To find a longitudinal speed of sound of 6.56 km/s within 0.10 km/s among 12 crystals that contain aluminium, we calculated the candidates one at a time with MACE-MPA-0 in MACE.

Here is the mean nearest-neighbour distance for each candidate, taken from earlier calculations.

| candidate | structure | mean nearest-neighbour distance (Å) |
|---|---|---|
| AlIn3N4 | R-3m | 2.26 |
| Al5CoPd3 | Imm2 | 2.51 |
| TaAlCo | Cmmm | 2.66 |
| AlGaMo6 | Pm-3 | 2.55 |
| TiAl3O6 | R3 | 1.89 |
| AlAgSeS | R3m | 2.34 |
| Al2Ga2InAsP4 | Cm | 2.41 |
| KAl9Co2 | P6/mmm | 2.53 |
| La4Al3GaO12 | R-3 | 2.04 |
| Ti3AlC | Pm-3m | 2.25 |
| Ti2AlCu | I4/mmm | 2.76 |
| Al2CuRh | P2/m | 2.56 |

The choice is guided by earlier results for crystals that contain aluminium, where the longitudinal speed of sound is mostly lower when the mean nearest-neighbour distance is larger. Starting with Al2CuRh, we get 5.77 km/s. That is too low, so next comes a crystal with a smaller mean nearest-neighbour distance: Al2Ga2InAsP4, at 2.41 Å. It gives 6.01 km/s. A straight line through the last two results puts the target at a mean nearest-neighbour distance of about 2.07 Å. Of the crystals left, La4Al3GaO12 comes nearest (2.04 Å) and gives 6.94 km/s. The last two results, joined by a straight line, point to a mean nearest-neighbour distance near 2.19 Å. Of the remaining crystals, Ti3AlC fits best (2.25 Å). Its result is 8.04 km/s. With Ti3AlC, the result moved away from the target instead of toward it. The mean nearest-neighbour distance isn't all that counts, so we go on with the search. Since that is too high, we pick AlAgSeS, whose mean nearest-neighbour distance is larger at 2.34 Å. Its result is 3.76 km/s. From the last two results, a straight line suggests a mean nearest-neighbour distance of roughly 2.28 Å. We try AlIn3N4 (2.26 Å), the nearest remaining, and get 6.55 km/s. So this is the crystal we were looking for.